We looked for the biaxial strain in the (0001) plane that brings the density of SiSn6O8 (P6_3mc) to 5.36 g/cm³, with a tolerance of 0.01 g/cm³, using PBEsol in VASP 6.6.1. Our choice was restricted to the settings we could actually run, which were -2.4, -1.6, -0.8 and 0 %.

The first run, at −2.4 %, gives 5.55 g/cm³. Since stretching a crystal usually lowers its density and our value was too high, it made sense to try −0.8 % next. That run gave 5.42 g/cm³.

Drawing a straight line through the last two results puts the target near −0.06 %, so we ran the closest available setting, 0 %, and got 5.36 g/cm³. That lies within the tolerance of the target, so no more runs are needed.